Search among 9 crystals that contain scandium for a density of 5.37 g/cm³, within 0.07 g/cm³. Each candidate is calculated separately with PBEsol, using VASP. The candidates, with their known mean atomic mass:

| candidate | structure | mean atomic mass (u) |
|---|---|---|
| YScAg2 | P4/mmm | 87.4 |
| Sc2CdO4 | spinel | 38.0 |
| BaSc2ZrO6 | I-42m | 41.4 |
| Sc3Ga3In2N8 | Pm | 42.9 |
| Y6Sc4GaInN12 | C2/m | 44.4 |
| ScAlIn2N4 | R-3m | 44.7 |
| Sc2SnPbO6 | P4/mmm | 51.2 |
| Sc2CS | P3m1 | 33.5 |
| ScFe2 | P6_3/mmc | 52.2 |

In earlier results for crystals that contain scandium, the mean atomic mass and the density mostly rise together: a higher mean atomic mass, a higher density. This trend guides the search among the candidates. The search begins with Y6Sc4GaInN12, which gives 5.71 g/cm³. The value is above the target. The next candidate, BaSc2ZrO6, has a lower mean atomic mass of 41.4 u and yields 5.40 g/cm³. This crystal meets the target 5.37 g/cm³ within the tolerance, so it is the one sought. The search ends after two runs.